Crystals of space group Cmc2_1 screened for a given band gap

Calculations with LDA in SIESTA were run one candidate at a time to find which of 10 crystals of space group Cmc2_1 had a band gap of 3.38 eV, within 0.20 eV. Structural relaxation had been carried out earlier with r2SCAN, and the relaxed structures were used as given. The table below gives the mean atomic mass of every candidate, which was known beforehand.

\begin{tabular}{lr}
\hline
candidate & mean atomic mass (u) \\
\hline
LiGe2N3 & 32.4 \\
Ge2N2O & 37.9 \\
ZrHf3Si4 & 92.4 \\
Ba2YInSe5 & 97.0 \\
Pd2As & 95.9 \\
B2O3 & 13.9 \\
TaAlO4 & 45.3 \\
Al3As2N & 40.8 \\
Li2GeO3 & 22.4 \\
Li2SiO3 & 15.0 \\
\hline
\end{tabular}

Among crystals of space group Cmc2_1, earlier results indicated that the band gap was mostly smaller where the mean atomic mass was higher. The search was guided by this. Pd2As was taken first, and its band gap came out at 0.00 eV. With the result too low, we chose TaAlO4, whose mean atomic mass of 45.3 u was lower. Its calculation gave 3.26 eV. That result matched 3.38 eV within the tolerance, so the search stopped after two runs.